Which of 14 crystals that contain fluorine has a maximum atomic spin moment of 3.06 μB, within 0.10 μB? The maximum atomic spin moment is calculated for one candidate at a time with PBEsol in GPAW.

Previous calculations supply the density of states near the Fermi level for all candidates. They are listed below.

| candidate | structure | DOS within 0.2 eV of the Fermi level (states/eV per atom) |
|---|---|---|
| KVTl2F6 | Fm-3m | 0.7 |
| Mn2NF | R-3m | 0.7 |
| K2IrF6 | P-3m1 | 0.8 |
| Fe2NClF2 | Pmmm | 0.8 |
| K2CoF6 | Fm-3m | 0.9 |
| RbKRhF6 | F-43m | 0.8 |
| VTeF2 | P4/mmm | 0.8 |
| KNa2VF6 | Fm-3m | 0.7 |
| Na2MnAgF6 | Fm-3m | 0.2 |
| KNaCoF4 | I4mm | 0.7 |
| MnFeF6 | R-3 | 0.7 |
| K2CoF4 | I4/mmm | 0.7 |
| Cs2MnTlF6 | Fm-3m | 0.3 |
| Mn2NClF2 | Pmmm | 0.5 |

Among crystals that contain fluorine, a higher density of states near the Fermi level has in earlier results mostly gone together with a smaller maximum atomic spin moment. The search draws on this tendency.

For K2CoF4, the first candidate, the calculation yields 2.62 μB. The value lies below the target. A lower density of states near the Fermi level is called for, and Mn2NClF2, at 0.5 states/eV per atom, gives 3.00 μB. This lies within the tolerance. This crystal is the one that was sought.